We now ask which of 13 films with (10-10) faces has an ionisation energy of 5.10 eV, within 0.10 eV, calculating the ionisation energy for one candidate at a time with r2SCAN in the unnamed plane-wave code. From earlier calculations we already know the band gap of each candidate, as listed in the following table.

```
candidate          crystal structure    film  band gap (eV)
LiAgCl2(10-10)                  R-3m   5.4 Å           2.90
Ga2InP3(10-10)                P6_3mc   6.8 Å           1.49
InAs(10-10)                 wurtzite   7.4 Å           1.13
HfSiO4(10-10)                 P6_3mc   5.1 Å           5.23
Mg3Zn2CdO6(10-10)               P31m  14.9 Å           2.08
AcN(10-10)                  wurtzite  14.7 Å           0.21
AlAs(10-10)                 wurtzite   6.9 Å           1.95
In6PN5(10-10)                   P31m  10.9 Å           0.60
Zn2CdSe3(10-10)               P6_3mc   3.5 Å           2.36
BaCl2(10-10)                   P-62m  13.8 Å           5.30
InN(10-10)                  wurtzite   9.2 Å           0.47
MgCd5SeS5(10-10)                P31m  12.4 Å           2.27
SrCa2F6(10-10)                 P-3m1   6.8 Å           6.74
```

For films with (10-10) faces, earlier results suggest that the band gap and the ionisation energy tend to rise together: a larger band gap mostly comes with a higher ionisation energy. This helps us choose among the candidates.

The search opens with HfSiO4(10-10), whose calculated ionisation energy is 7.93 eV.

This is too high, so a crystal with a smaller band gap is chosen next: Ga2InP3(10-10), with a band gap of 1.49 eV. It gives 5.32 eV.

A linear estimate from the last two results places the target near a band gap of 1.17 eV. Among those left, InAs(10-10) comes closest with 1.13 eV, and the calculation gives 5.14 eV.

The result lies close enough to the target of 5.10 eV, and this crystal is therefore the one sought.